Question: at which pressure does the volume per atom of SrZrO3 (cubic perovskite) come to 14.536 Å³, within 0.030 Å³? I answer it with PBE calculations in VASP 6.6.1. The available settings are 0, 2.5, 5 and 7.5 GPa, and nothing in between.

The first run, at 7.5 GPa, gives 13.920 Å³.

The value so far is too low. Since pressure lowers the volume per atom, I moved to 2.5 GPa, which gave 14.326 Å³.

A linear estimate gives about -0.1 GPa. I take 0 GPa, the nearest setting, and get 14.554 Å³.

That is within the tolerance, so I stop here.